Using r2SCAN in VASP, we look for the shear strain between [110] and [001] at which the band gap of Ti4PdPt3Sn4 (P-43m) equals 0.70 eV to within 0.01 eV. We can run the calculation at 0, +2.25, +4.5 and +6.75 %, and at no other setting.

Our starting point is +2.25 %, which gives 0.77 eV. This is too high, and one run does not tell us which way to go, so a second run is made at +4.5 %. It gives 0.70 eV. That is close enough to the target of 0.70 eV, and the search stops after two runs.